# Which of the crystals with the rock-salt structure has the wanted mean nearest-neighbour distance

The target was a mean nearest-neighbour distance of 3.115 Å, within 0.040 Å, and the candidates were 8 crystals with the rock-salt structure. I calculated them one at a time with r2SCAN+rVV10 in VASP. I already had the mean atomic mass for all candidates:

| candidate | mean atomic mass (u) |
|---|---|
| SnPb | 163 |
| GeTe | 100 |
| CrN | 33 |
| YbTe | 150 |
| PbTe | 167 |
| ZrN | 53 |
| SnTe | 123 |
| HgS | 116 |

In earlier results for crystals with the rock-salt structure, the mean nearest-neighbour distance was mostly larger when the mean atomic mass was higher, which I used to pick the next candidate. The search began with GeTe, for which I got 2.976 Å. That was too low, so I took a crystal with a higher mean atomic mass next: HgS, with a mean atomic mass of 116 u. It gave 2.752 Å. The step to HgS led away from the target, against expectation, so the mean atomic mass did not tell the whole story. The search continued. Since the value was too low, I went for SnPb, with a higher mean atomic mass of 163 u. It came out at 3.123 Å. Since that was close enough to 3.115 Å, this crystal was the one sought.